### Finding the biaxial strain in the (11-20) plane that gives Al3Ga2Sb2As3 (R3m) a target density

The question addressed here is what biaxial strain in the (11-20) plane gives Al3Ga2Sb2As3 (R3m) a density of 4.187 g/cm³, to within 0.008 g/cm³. Each step is a calculation with SevenNet-l3i5, carried out in SevenNet. The available settings are limited to 0, +1, +2 and +3 %.

Starting at 0 %, the value obtained is 4.341 g/cm³. The current value is too high, and stretching a crystal usually lowers its density. The search therefore continued with +1 %, which produced 4.290 g/cm³.

Drawing a straight line through the last two results puts the target near +3.0 %. At +3 %, the nearest setting available, the value is 4.186 g/cm³. This meets the target within the tolerance, and the search finished after three runs.

The following table sets out each of these runs in turn, from first to last.

| strain (%) | density (g/cm³) |
|---|---|
| 0 | 4.341 |
| 1 | 4.290 |
| 3 | 4.186 |